Target for this search: a mean nearest-neighbour distance of 2.724 Å for NbW (Cmmm), within 0.002 Å, set by choosing the pressure. The runs are done with PBEsol in GPAW. We can run the calculations at 0, 3, 6, 9 and 12 GPa, and at no other settings.

The search begins at 0 GPa, which gives 2.762 Å. The value so far is too high. Because pressure usually brings the atoms closer together, the next run uses 6 GPa, which gives 2.742 Å. Using a straight line through the two latest results gives about 11.4 GPa, and the run at 12 GPa, the nearest setting, gives 2.723 Å. That is close enough to 2.724 Å, and the search stops after three runs.